The target is a band gap of 2.218 eV for SiC (wurtzite), within 0.010 eV, and the setting to be found is the shear strain between [1-100] and [11-20]. All runs use rev-vdW-DF2 in VASP. Runs are possible at 0, +1.5, +3 and +4.5 % and at no other setting.

A first run at 0 % gives 2.285 eV. The starting setting sat at the edge of what is available, and the value it produced is too high. That leaves only settings on one side. Running +3 % next gives 2.153 eV. Drawing a straight line through the last two results gives about +1.5 % for the target. The closest setting that can be run is +1.5 %. It gives 2.221 eV. That is within the accepted range of the target, so the search finishes here.